Crystals of space group Cmmm: search for a crystal with the required net spin moment per atom

Calculations with PBE in Quantum ESPRESSO were run one candidate at a time to find which of 9 crystals of space group Cmmm gives a net spin moment per atom of 1.754 μB within 0.060 μB. Previously calculated densities of states near the Fermi level of the candidates are listed below.

| candidate | DOS within 0.2 eV of the Fermi level (states/eV per atom) |
|---|---|
| MnPtO4 | 0.3 |
| Fe3Ni2Pt | 0.6 |
| YFe2ReSi2 | 0.8 |
| Mn2AlP2 | 0.7 |
| NbCrO4 | 0.2 |
| LiFeH4 | 0.4 |
| Fe5Ni3 | 0.8 |
| MnFe2 | 1.2 |
| PtIrO4 | 0.7 |

Earlier results for crystals of space group Cmmm showed that those with a higher density of states near the Fermi level mostly had a larger net spin moment per atom. This trend was used to choose the next candidate. A first calculation for LiFeH4 returned 0.282 μB. Too low. The next candidate, MnFe2, had a higher density of states near the Fermi level (1.2 states/eV per atom) and gave 1.751 μB. The result met the target of 1.754 μB within the tolerance, so this was the crystal being sought.